The target is a minimum direct gap of 0.857 eV with a tolerance of 0.060 eV, among 13 crystals that contain tin. Calculations use rVV10 in VASP, one candidate at a time. The table lists the volume per atom of each candidate, taken from earlier calculations.

```
candidate	structure	volume per atom (Å³)
SnSeS	P-3m1	25.3
Sn3Se2S4	P-3m1	24.7
HfSnSe2S2	P3m1	24.9
Ge7SnTe8	Cm	30.0
GeSnO4	P-3m1	12.6
Ge7SnSe8	Cm	25.6
Sn4TeSeS2	Pm	29.2
SnO	P4/nmm	18.7
GeSnS2	Pmc2_1	24.0
HfSnSeS3	P3m1	24.1
SnPbTeSe	R3m	32.3
SnSeS	P2_1/m	25.4
MgGeSn2O4	Pm	17.5
```

Earlier calculations on crystals that contain tin show volumes per atom and minimum direct gaps mostly moving in opposite directions: a larger volume per atom tends to come with a smaller minimum direct gap. The search relies on this.

For MgGeSn2O4, the first candidate, the calculated minimum direct gap is 1.937 eV.

To bring the value down, the next choice has a larger volume per atom: Sn4TeSeS2, with 29.2 Å³, giving 0.786 eV.

To raise the value, the next choice has a smaller volume per atom: Ge7SnSe8, with 25.6 Å³, giving 0.859 eV.

This crystal is the match, and the search concludes.